In this example, the biaxial strain in the (001) plane is sought at which the band gap of Cs2PbO3 (Cmcm) reaches 2.84 eV, within 0.01 eV. The question is answered by calculations with HSE06@PBE in GPAW. For the relaxation of the crystal structures, which was done before these calculations, PBEsol had been used. Calculations can be run only at the following settings: 0, +1, +2 and +3 %.

The first run is made at 0 %, and a value of 2.97 eV is obtained. A value that is too high was found at the first setting, which lies at the edge of the available range. All remaining candidates are on one side of it. +2 % is therefore chosen, and the result is 2.84 eV. This is within the tolerance, so the search is complete.